We run UPET 0.3.1 with PET-OMat-S at several values of the pressure until the mean nearest-neighbour distance of SiGe (P3m1) lies within 0.002 Å of 2.389 Å. We restrict the calculations to the settings 0, 1, 2 and 4 GPa, since the setup admits no others.

Starting at 0 GPa, we find 2.410 Å.

The current value is too high. Since pressure usually brings the atoms closer together, the search moves to 2 GPa, which gives 2.390 Å.

This lies within the tolerance, and the search ends after two runs.